Adjusting strain along [110] under uniaxial stress to reach a set mean nearest-neighbour distance for Si (diamond)

Runs with PBEsol in Quantum ESPRESSO 7.5 are used to locate the strain along [110] under uniaxial stress at which the mean nearest-neighbour distance of Si (diamond) equals 2.3331 Å, within 0.0010 Å. Available settings for the runs: -2.4, -1.2, 0, +1.2 and +2.4 %. No other values can be run.

First run at 0 %: 2.3522 Å. The value is too high. Stretching a crystal usually moves its atoms apart, so the search moves to -2.4 %, which gives 2.3332 Å. The target was 2.3331 Å, and this result is within tolerance. Done.